I am looking for a crystal among 10 crystals of space group P-3m1 that contain sulfur whose maximum zone-centre phonon frequency without LO shift is 179.08 cm⁻¹, give or take 7.00 cm⁻¹. Each candidate is calculated separately with LDA in CP2K.

I start from the mean atomic mass, which is available for all candidates:

```
candidate  mean atomic mass (u)
ZnPb2Te2S                   128
In2SeS                       85
CdPb2Te2S                   136
ZrTiS4                       45
Bi2SbTe2S                   138
TiSnS4                       49
Al2SeS                       41
SbAs2Te2S                    93
Sn6SeS5                      79
Ga2SeS                       63
```

Earlier results for crystals of space group P-3m1 that contain sulfur show that those with a higher mean atomic mass mostly have a lower maximum zone-centre phonon frequency without LO shift. This relation guides the choice among the candidates.

For ZnPb2Te2S, the first candidate, I get 196.32 cm⁻¹.

That is too high, so the next candidate should have a higher mean atomic mass. I chose CdPb2Te2S, whose mean atomic mass is 136 u. It gives 189.55 cm⁻¹.

Since the result is above the target, I picked a crystal with a higher mean atomic mass: Bi2SbTe2S, at 138 u. It gives 176.85 cm⁻¹.

The result meets the target value 179.08 cm⁻¹, so this is the crystal I was looking for.